**A search among crystals of three elements for a prescribed band gap**

For 10 crystals of three elements, the band gap is computed candidate by candidate with WC in FLEUR MaX-R8.1 until one reaches 0.53 eV within 0.10 eV. Geometries were taken from a preceding PBEsol relaxation. For guidance, the already known mean atomic mass of the candidates is tabulated below.

```
candidate	structure	mean atomic mass (u)
AlCuTe2	Pmn2_1	86.43
SrHfO3	cubic perovskite	62.82
Pr2PdO4	I4/mmm	64.61
NaAu2Sb	Heusler	134.67
Hf4NbN5	I4/mmm	87.69
HfSi4C5	I-4m2	35.09
HoAuSn	half-Heusler	160.20
MgGeN2	R3m	31.24
Mg2SeS	P3m1	39.91
HfTaSi	Ima2	129.17
```

The selection is guided by earlier results for crystals of three elements: in these, the band gap mostly falls as the mean atomic mass rises. The first candidate, AlCuTe2, gives a band gap of 0.15 eV. The last value lies below the target. Moving to a lower mean atomic mass, Pr2PdO4 (64.61 u) is calculated, and 0.00 eV is obtained. Contrary to the rule, the result for Pr2PdO4 is further from the target. Mean atomic mass therefore does not fully control the result. Since the value is too low, the next crystal should have a lower mean atomic mass. The choice is HfSi4C5, at 35.09 u, and it yields 0.53 eV. The target of 0.53 eV is met by HfSi4C5, with 0.53 eV, after three runs in total.